I search 8 crystals that contain nitrogen for a density of 6.93 g/cm³, within 0.30 g/cm³. Each candidate gets its own PBEsol calculation in VASP.

Each candidate's mean atomic mass, already known beforehand, is in the table below.

| candidate | structure | mean atomic mass (u) |
|---|---|---|
| TaNbCN | P4/mmm | 75.0 |
| Ti2Mo2CN | Cmmm | 52.3 |
| Sc2Hf3C4N | R3m | 68.7 |
| Ta3Nb3C2N4 | P-3m1 | 75.1 |
| Al2B2AsN3 | Amm2 | 24.1 |
| Ti8CN3 | C222 | 36.4 |
| GaIn5N6 | Cm | 60.7 |
| AlGa2B3N6 | P31m | 23.6 |

Among crystals that contain nitrogen, a higher mean atomic mass mostly goes with a higher density, according to earlier results. That guides which candidate I try. I start with Al2B2AsN3, which gives 3.27 g/cm³. The result falls short, so a crystal with a higher mean atomic mass comes next. For GaIn5N6 (60.7 u) I get 6.82 g/cm³. This lies within the tolerance, so the search ends with this crystal after two runs.